To locate the biaxial strain in its plane giving an ionisation energy of 4.45 eV (within 0.01 eV) for PbO (single layer), a series of PBE calculations was run in CP2K 2026.2. The grid of settings comprised 0, +0.75, +1.5 and +3 % only.

The first run, at 0 %, gave 4.52 eV. A value that was too high came from the first run, which used an extreme setting. The remaining settings all lay on one side, so +1.5 % was taken next, with a result of 4.45 eV. This agreed with the target of 4.45 eV within the tolerance, and no more runs were needed after two runs.